Among 12 crystals that contain zirconium, the aim is to find one whose effective hole mass is 0.75 mₑ, within 0.07 mₑ. Each candidate is calculated in turn with r2SCAN using the unnamed code.

Earlier calculations give the band gap of each candidate, as listed below.

| candidate | structure | band gap (eV) |
|---|---|---|
| Zr3HfSe8 | I-42m | 0.88 |
| BaSrZrTiO6 | F-43m | 2.86 |
| CsLaZrHfO6 | Cm | 3.59 |
| BaSrZr2O6 | Cmmm | 3.74 |
| CaZr2PbO6 | I-42m | 3.82 |
| Zr2Si3GeO12 | P2 | 5.00 |
| SrZrAl2O6 | I-42m | 3.28 |
| ZrMnIrSi | F-43m | 1.04 |
| Zr2HfSiO8 | Pm | 3.38 |
| CaZrAl2O6 | P4/mmm | 2.16 |
| ZrSn3C4 | P-43m | 2.09 |
| ZrHf2SnO8 | I-42m | 4.44 |

Earlier results for crystals that contain zirconium show that those with a larger band gap mostly have a larger effective hole mass. This guides the choice of the next candidate.

The calculation for ZrMnIrSi, the first candidate, gives 0.40 mₑ. Too low, so ZrSn3C4 is tried next, with a larger band gap of 2.09 eV. Its result is 0.73 mₑ. This crystal is the one that was looked for, so the search ends after two runs.